The task is to find, among 10 films that contain aluminium, one with a band gap of 1.656 eV within 0.060 eV. Candidates are calculated one after another using LDA in the unnamed plane-wave code. Earlier calculations have already provided the mean nearest-neighbour distance for all the candidates, which are listed here.

```
candidate	crystal structure	film	mean nearest-neighbour distance (Å)
Al6CuIrMo(100)	I4mm	4.0 Å	2.43
Al3Ru2(001)	I4/mmm	7.1 Å	2.49
Ti4Al(10-10)	–	13 Å, Al at the surface	2.65
AlN(110)	zinc blende	4.6 Å	1.81
GaAlP2(11-20)	P3m1	9.6 Å	2.31
AlNi3Ge2(100)	–	8 Å, Al at the surface	2.31
AlCu(010)	C2/m	8.0 Å	2.44
Al2GaInN4(100)	I-4	4.5 Å	1.79
Al2Ga2As3P(11-20)	R3m	9.8 Å	2.38
AlAs(10-10)	wurtzite	6.9 Å	2.39
```

Among films that contain aluminium, a larger mean nearest-neighbour distance has mostly gone with a smaller band gap in earlier results. This helps us decide which candidate to try.

The first candidate is GaAlP2(11-20), whose band gap comes out at 1.590 eV.

This is too low, so the next candidate should have a smaller mean nearest-neighbour distance: AlN(110), with 1.81 Å. It gives 1.636 eV.

This crystal meets the requirement, so no further candidates need to be checked.